Our target is a surface energy of 0.935 J/m², within 0.030 J/m², among 13 films that contain sulfur. Candidates are calculated one at a time with LDA in Quantum ESPRESSO 7.5.

Earlier calculations give the mean nearest-neighbour distance for every candidate, as summarised in the following table.

```
candidate       crystal structure    film  mean nearest-neighbour distance (Å)
Sc2SeS2(100)                I-4m2  11.3 Å                               2.4300
PbS(001)                rock salt   8.8 Å                               2.8251
ZrS(001)                   P4/nmm  10.7 Å                               2.5408
ZrSO(001)                   P2_13  11.3 Å                               2.1658
ZrPbS3(010)                  Pnma   5.6 Å                               2.4662
CdHgSeS(11-20)               P3m1   8.4 Å                               2.4922
Pb5SeS4(100)               I4/mmm   4.2 Å                               2.6949
IrSbS(100)                 Pmn2_1   3.8 Å                               2.3531
ZnS(11-20)                    R3m   5.6 Å                               2.2393
Pb2SeS(010)                  C2/m   6.3 Å                               2.8476
Zn2GeS4(101)                I-42m   4.7 Å                               2.1928
Cd5Te4S(11-20)                R3m   6.7 Å                               2.6580
Mn3SeS2(010)                 Immm   4.9 Å                               2.3812
```

In earlier results for films that contain sulfur, candidates with a larger mean nearest-neighbour distance mostly had a lower surface energy, so we let the mean nearest-neighbour distance steer the search.

Calculating CdHgSeS(11-20) first, we find a surface energy of 0.338 J/m². The value lies below the target, so we move to Zn2GeS4(101), whose smaller mean nearest-neighbour distance of 2.1928 Å should help. It gives 0.482 J/m². Since the value is too low, the next candidate should have a smaller mean nearest-neighbour distance. We chose ZrSO(001), with 2.1658 Å, and found 1.744 J/m². At this point the search ends without a match. Going by the results so far and the rule that guided the search, the crystal we are looking for should have a mean nearest-neighbour distance between 2.1658 Å and 2.1928 Å, yet none of the untried candidates falls in that range. The closest we came was Zn2GeS4(101), with 0.482 J/m².